We determine the biaxial strain in the (010) plane for which the volume per atom of Fe3Se4 (C2/m) comes to 15.123 Å³, within 0.030 Å³, by a sequence of calculations with PBEsol in GPAW. At settings other than -1.6, -0.8, 0, +0.8 and +1.6 %, no runs could be done.

The first run, at 0 %, gives 15.413 Å³. The current result is too high, and stretching a crystal usually gives it more volume. This fixes the side on which the next setting is chosen. At -0.8 % the calculation gives 15.278 Å³. By a linear estimate based on the last two runs, the target lies at about -1.72 %. The next run is therefore at -1.6 %, with the result 15.125 Å³. This lies within the tolerance, and the search ends after three runs.